This report covers a search for the pressure that gives Co2Ni2RuSi10 (R3m) a volume per atom of 13.02 Å³ within 0.04 Å³, based on PET-OMat-S calculations in UPET. No settings other than 0, 3, 6 and 12 GPa can be run.

The initial calculation is made at 0 GPa and returns 13.47 Å³. Status: the value is too high. It is known that pressure lowers the volume per atom. Setting 3 GPa lies on the side this indicates, and its result is 13.23 Å³. By a linear estimate the target lies at about 5.6 GPa. The nearest setting, 6 GPa, is run next and gives 13.01 Å³. This is within tolerance of the target, and the search ends.